We search 12 crystals of the CsCl type for one with a minimum direct gap of 8.1 eV, within 0.2 eV. Each candidate is calculated separately with HSE06@PBE in GPAW 26.7.0. All crystal structures had been relaxed with PBE before these calculations. Known values of the mean atomic mass for the candidates:

| candidate | mean atomic mass (u) |
|---|---|
| NaF | 20.99 |
| CsCl | 84.18 |
| TlI | 165.64 |
| KCl | 37.27 |
| CsI | 129.91 |
| CsBr | 106.41 |
| NaCl | 29.22 |
| RbF | 52.23 |
| KI | 83.00 |
| RbAu | 141.22 |
| CsAu | 164.94 |
| RbI | 106.18 |

For crystals of the CsCl type, those with a higher mean atomic mass mostly have a smaller minimum direct gap. We use this to choose the next candidate.

For RbI, the first candidate, the minimum direct gap is 4.5 eV. This is too low, so we pick a crystal with a lower mean atomic mass: NaF, at 20.99 u. It gives 8.1 eV. This crystal is the one we were looking for.